Calculations with LDA in CP2K 2026.2 were used to establish at which share of Sb replaced by As the mean nearest-neighbour distance of GaInSb2 (R3m) comes to 2.5217 Å, with a tolerance of 0.0090 Å. Runs can be carried out at 0, 16.7, 66.7, 83.3 and 100 % and at no other settings.

At 100 %, the first calculation yielded 2.4820 Å. A value that was too low was obtained with the first run, which used an extreme setting. Settings on one side only are left to be tried. 66.7 % was run next and yielded 2.5227 Å. This is within the tolerance of the target, and the search was ended after two runs. If exactly 2.5217 Å is required, interpolation between the runs gives a setting of about 67.5 %.